Which of 12 films that contain indium has an ionisation energy of 5.158 eV, within 0.060 eV? We calculate the ionisation energy for one candidate at a time, with WC in SIESTA. PBEsol provides the relaxed structures. The calculations here start from them. Earlier work gives us the band gap for all candidates. The table collects them.

```
candidate          crystal structure    film  band gap (eV)
In3SbAsP(010)                     Cm   4.4 Å           1.58
GaInN2(11-20)                   P3m1   8.4 Å           0.81
GaIn4As5(11-20)                  R3m   4.2 Å           1.63
Ga3InC3(11-20)                 P-6m2   3.4 Å           0.52
Ga2InN3(100)                  Cmc2_1   9.9 Å           1.34
GaIn2SbAs2(11-20)               P3m1   6.5 Å           0.36
In2PN(110)                    Pmc2_1  13.3 Å           0.54
In2TeC(11-20)                    R3m   7.9 Å           0.73
InAs(110)                zinc blende   4.3 Å           1.62
Sc3In2N5(110)                   C2/m   9.1 Å           0.75
InBSbP(11-20)                   P3m1   3.9 Å           0.91
Sc2InN3(001)                    Immm  19.2 Å           0.46
```

We draw on earlier results for films that contain indium. In these, a larger band gap mostly means a higher ionisation energy. That steers the choice. Candidate one is Sc2InN3(001). The calculation gives 3.464 eV. We need a higher value, so we move to a larger band gap. GaIn4As5(11-20) has 1.63 eV and gives 5.136 eV. So this crystal is the one we want. The search ends.